## BAs (zinc blende): finding the right pressure for a target lattice parameter a

What pressure puts the lattice parameter a of BAs (zinc blende) at 4.789 Å? Within 0.005 Å is good enough. We try settings one by one with PET-OMat-S in UPET. We can't pick any setting we like. We can run at 0, 2.5, 5, 7.5 and 10 GPa, and only there.

At 10 GPa, the result is 4.710 Å. That's our starting point. The last value was too low. We know pressure usually shortens the lattice parameters. That tells us the side to search. 5 GPa is next, and it gives 4.760 Å. Draw a straight line through the last two runs. It hits the target at about 2.1 GPa. The nearest setting we can use is 2.5 GPa. There we get 4.788 Å. That is inside the tolerance. We end the search after three runs.

Here are all the runs, in the order we made them.

| pressure (GPa) | a (Å) |
|---|---|
| 10 | 4.710 |
| 5 | 4.760 |
| 2.5 | 4.788 |